Target shortest interatomic distance for PtGe (Pnma): search over biaxial strain in the plane normal to [001]

At which biaxial strain in the plane normal to [001] does the shortest interatomic distance of PtGe (Pnma) come to 2.519 Å, within 0.001 Å? Calculations with PBE in the unnamed plane-wave code are used to answer this. Calculations are available only at the following settings: -3.85, -2.16, -1.42, -1.16, -0.64, 0, +0.19, +0.44, +1.4, +1.79 and +3.1 %.

Run 1 is made at +1.4 % and gives 2.515 Å. It is known that stretching a crystal usually moves its atoms apart. As the value was too low, the search moved to +1.79 %, and the result was 2.516 Å.

A linear estimate based on the last two runs points to about +2.96 %, and the nearest available setting, +3.1 %, yields 2.519 Å. This lies within the tolerance of the target value, and the search ends here.